### Li2S (antifluorite): dependence of the Grüneisen parameter on pressure

The aim is to find the pressure at which the Grüneisen parameter of Li2S (antifluorite) equals 0.99 to within 0.02. Calculations were performed with PBEsol in VASP 6.6.1. Calculations are available only at 0, 5, 10, 15 and 20 GPa.

A first run was made at 0 GPa. It gives 1.22.

A value that is too high at the very end of the range leaves only the settings on one side to be tried, and the search accordingly moved to 5 GPa, where the result was 1.09.

The last two results, connected by a straight line, meet the target at about 8.8 GPa. At 10 GPa, the closest available setting, the result is 1.00.

This value lies within the tolerance of the target, and the search stops here.